### Identifying, among crystals of space group P3m1, a crystal of given minimum direct gap

The aim is to identify, among 13 crystals of space group P3m1, a crystal whose minimum direct gap is 4.9 eV within 0.2 eV. Candidates are calculated sequentially with r2SCAN, using GPAW 26.7.0. The table below lists the volume per atom of each candidate, taken from earlier calculations.

```
candidate   volume per atom (Å³)
ZnCd3Se2S2                  25.5
Al2GaAs2P                   22.1
Ga6As5P                     22.5
ZnCd2Se3                    26.6
Li2BrCl                     22.9
Al5BN6                       9.8
LaScO3                      13.9
Zn2Cd2SeS3                  23.0
HgZnTe2                     31.8
LaYO3                       15.0
ZnCd2Te2Se                  30.6
LiAlTe2                     26.7
ZnPb3Se2S2                  31.8
```

Within crystals of space group P3m1, earlier results associate a larger volume per atom mostly with a smaller minimum direct gap, which guides the choice.

LaScO3 is calculated first. Its minimum direct gap is 4.2 eV.

Since the value falls short of the target, the search moves to a smaller volume per atom and takes Al5BN6 (9.8 Å³). Its result is 4.7 eV.

This meets the target within the tolerance, and the crystal sought is thus identified.